## A screen of crystals of space group P3m1 by minimum direct gap

The target is a minimum direct gap of 1.37 eV, within 0.09 eV. There are 11 crystals of space group P3m1 to choose from. Candidates are calculated one by one, using PBE+D4 in CP2K. The geometries were not relaxed in this step. They had been relaxed with PBEsol before. The table lists the mean atomic mass of each candidate. These values are already known.

\begin{tabular}{lr}
\hline
candidate & mean atomic mass (u) \\
\hline
MgZnCd2O4 & 47.31 \\
KLuZnH6 & 31.72 \\
MgZnCd2Se4 & 78.80 \\
MgZnCd2S4 & 55.34 \\
Mg2HgTe3 & 105.33 \\
Al3Ga2InN6 & 34.94 \\
Mg3Zn5SeS7 & 43.95 \\
GaAlN2 & 31.18 \\
SiC & 20.05 \\
KLuCdH6 & 36.95 \\
CdZnS2 & 60.48 \\
\hline
\end{tabular}

The choice is guided by earlier results. In crystals of space group P3m1, the mean atomic mass and the minimum direct gap mostly move in opposite directions. A higher mean atomic mass points to a smaller minimum direct gap. The first calculation is for SiC. It gives a minimum direct gap of 3.04 eV. That is too high. So the next crystal should have a higher mean atomic mass. The choice is MgZnCd2Se4, with a mean atomic mass of 78.80 u. It gives 1.00 eV. A straight line through the last two results puts the target at a mean atomic mass of about 68.14 u. Among the crystals left, CdZnS2 comes nearest, at 60.48 u. It gives 1.44 eV. The value lies within the tolerance. The crystal we wanted has been found.